This part of the data set looks for a crystal among 11 crystals of three elements whose formation energy is −2.588 eV/atom, to within 0.090 eV/atom. Candidates are calculated one after the other with r2SCAN in VASP. The table below shows the mean nearest-neighbour distance of every candidate, as known from earlier calculations.

```
candidate                  mean nearest-neighbour distance (Å)
NbMo2N3 (P-3m1)                                         2.1872
CaZn2O3 (P3m1)                                          2.0192
LiV2O5 (Pnma)                                           1.7323
CsAu3Se2 (P-3m1)                                        2.6806
Sr2NCl (R-3m)                                           2.7461
LiCu2Sb2 (I4/mmm)                                       2.7357
Be5HgTe6 (Cm)                                           2.4758
BaCuF3 (cubic perovskite)                               2.2805
MgHg3O4 (P-4m2)                                         2.1603
Ca2AgO3 (C2/m)                                          2.2272
In3SbAs2 (Imm2)                                         2.6749
```

Since earlier results for crystals of three elements show that those with a larger mean nearest-neighbour distance mostly also have a higher formation energy, the mean nearest-neighbour distance served as a guide in choosing the next candidate.

Calculating MgHg3O4 first yields a formation energy of −0.883 eV/atom. Since the value lies above the target, the search moves to a smaller mean nearest-neighbour distance and takes LiV2O5 (1.7323 Å), which yields −2.628 eV/atom. This crystal is the one that was looked for, and the search stopped here.